So for Nb2WMoS8 (Pmm2), we're looking for the biaxial strain in the (010) plane where the density comes out at 5.586 g/cm³, within 0.020 g/cm³. The runs are PBE+D3(BJ), done in the unnamed code. The choices are -2, -1, 0, +1 and +2 %. Those are the only settings we can run.

Start with 0 %. It comes out at 5.539 g/cm³.

Our value is too low. Because stretching a crystal usually lowers its density, the next step is -1 %. It gives 5.637 g/cm³. Between -1 % and 0 % there is nothing else to try. The target 5.586 g/cm³ lies between them, yet both results miss the tolerance. We report 0 %, with 5.539 g/cm³, as the closest. A straight line between the two suggests -0.5 %.